Using PBEsol in VASP, we look for the pressure that brings the Young's modulus of LuPO4 (I4_1/amd) to 187 GPa, within 1 GPa. Keep in mind that the settings are fixed in advance. Only 0, 3, 6 and 12 GPa can be used.

As a starting point, we take 6 GPa. The result is 200 GPa.

We are above the target, but one run cannot tell us the direction. A second run at 0 GPa gives 188 GPa. This meets the tolerance, and the search finishes.